Target: a volume per atom of 15.41 Å³, within 0.70 Å³, for one of 13 crystals of two elements. Calculations are done one at a time with PET-OMat-S in UPET 0.3.1. For each candidate the table gives the mean atomic mass, which is known beforehand.

| candidate | structure | mean atomic mass (u) |
|---|---|---|
| HfCd2 | cubic Laves | 134.44 |
| ZrW | Cmmm | 137.53 |
| HgS | zinc blende | 116.33 |
| ScCo2 | cubic Laves | 54.27 |
| Li2Ga | Cmcm | 27.87 |
| LiZr | P4/nmm | 49.08 |
| ScGe | Cmcm | 58.79 |
| NiHg | P4/mmm | 129.64 |
| VN | rock salt | 32.47 |
| LaPb3 | Cu3Au type | 190.13 |
| AlCo | P2/m | 42.96 |
| HfH2 | I4/mmm | 60.17 |
| WP | I4_1md | 107.41 |

Guide for the choice: in earlier results for crystals of two elements, mean atomic mass and volume per atom mostly rise together. The first calculation, for ZrW, gives 18.61 Å³. The result is above target. Next comes HgS, whose mean atomic mass is lower at 116.33 u, and it gives 26.98 Å³. The rule of thumb fails for HgS: its result lies further off. The mean atomic mass is only a rough guide. To bring the value down, Li2Ga is chosen (mean atomic mass 27.87 u, lower). Result: 15.53 Å³. Match found. The search ends with this crystal.